Using PBEsol in VASP, we search for the strain along [100] under uniaxial stress at which the mean nearest-neighbour distance of Ga2In2AsP3 (Pmm2) equals 2.4231 Å within 0.0007 Å. Runs are possible only at -2, -1, 0, +1 and +2 %.

The first run, at 0 %, gives 2.4278 Å. So far the result is too high, and stretching a crystal usually moves its atoms apart. The search therefore moves to -1 %, giving 2.4244 Å. The change went the right way but not far enough. Moving on to -2 % gives 2.4210 Å. The search ends without a match. Between the neighbouring settings -2 % and -1 % the result crosses 2.4231 Å, but neither falls within tolerance. -1 % comes closest, with 2.4244 Å, and a straight line between the two gives about -1.4 %.